Finding a crystal with a chosen elastic constant C12 among crystals that contain mercury

We have 12 crystals that contain mercury. We want one with an elastic constant C12 of 75 GPa, give or take 2 GPa. Each candidate is calculated in turn with PBE in CP2K. For each candidate, earlier calculations provide the volume per atom. These values are collected below.

| candidate | volume per atom (Å³) |
|---|---|
| HgPbSe2 (R-3m) | 27.162 |
| HgPbTeSe (R3m) | 39.801 |
| HgPbS2 (R-3m) | 24.317 |
| ZrHg3 (Cu3Au type) | 22.102 |
| CdHgSeS (P3m1) | 28.641 |
| Cd2HgTe2S (P3m1) | 33.391 |
| SrHgTe2 (R-3m) | 33.988 |
| CdHg2S3 (P3m1) | 26.876 |
| ZnCdHgTe3 (P3m1) | 34.471 |
| Hg4TeSeS2 (P3m1) | 30.629 |
| ZnHgS2 (R3m) | 23.534 |
| Hg2Pt (antifluorite) | 23.235 |

Earlier results for crystals that contain mercury show a trend. Those with a larger volume per atom mostly have a lower elastic constant C12. We use this to guide the choice. We calculate CdHgSeS first. Its elastic constant C12 is 40 GPa. We are below the target. We pick a crystal with a smaller volume per atom. That is ZrHg3, with 22.102 Å³, and it gives 75 GPa. That crystal meets the target of 75 GPa. The search ends after two runs.